The question is which of 10 sheets that contain tellurium has an interlayer binding energy of 0.60 J/m², to within 0.01 J/m². Candidates are calculated one after the other with rev-vdW-DF2 in VASP. The layer spacing of every candidate is known from earlier calculations. The following table collects these values.

| candidate | form | layer spacing (Å) |
|---|---|---|
| GeBiSbTe4 | parallel, Te over Te | 15.100 |
| Bi2Te2Se | parallel, Te over Se | 11.155 |
| HfTeSe | turned 180°, Se over Te | 7.127 |
| CoTe2 | turned 180°, Te over Co | 5.808 |
| Cr2TeSe2 | turned 180°, Te over Se | 9.923 |
| VTe2 | turned 180°, Te over Te | 7.540 |
| Ti2PTe2 | turned 180°, Te over Te | 10.277 |
| GeSb2Te4 | turned 180°, Te over Te | 15.056 |
| WTe2 | parallel, Te over a hollow | 7.106 |
| PtTe | parallel, Te over Te | 7.533 |

In sheets that contain tellurium, the interlayer binding energy and the layer spacing have mostly varied in opposite directions in earlier results. The search relies on this tendency when choosing candidates.

The calculation begins with GeBiSbTe4 and yields 0.19 J/m².

Since the result is too low, a candidate with a smaller layer spacing is chosen. CoTe2 has a layer spacing of 5.808 Å and gives 0.60 J/m².

It meets the target of 0.60 J/m² within the tolerance. The search ends after two runs.